Crystals of four elements: picking a crystal with the desired shear modulus

There are 10 crystals of four elements to choose from, and the goal is a shear modulus of 94 GPa within 3 GPa. Candidates are calculated in turn with SevenNet-l3i5 in SevenNet. Here is the formation energy of each candidate, taken from earlier calculations:

```
candidate   structure  formation energy (eV/atom)
Al3BSb3As         R3m                       -0.01
VFeIrGe         F-43m                       -0.23
HfTiW2Si4        Pmm2                       -0.31
MgZn2HgTe4      I-42m                       -0.49
Zr2TiVC4         Pmmm                       -0.59
Mg4HfSnO8        P2/m                       -2.61
YScAlN3          P3m1                       -1.48
GaInAsN            Pm                       -0.01
Zr2TiWSi4          Pm                       -0.68
LuScTa2O8          P2                       -3.24
```

The choice follows a trend seen in earlier results for crystals of four elements: those with a higher formation energy mostly have a lower shear modulus. I started with HfTiW2Si4 and got a shear modulus of 48 GPa. To bring the value up, the next candidate has a lower formation energy: YScAlN3 (-1.48 eV/atom). The result is 92 GPa. That result is within the tolerance of the target, so this is the crystal the search was after.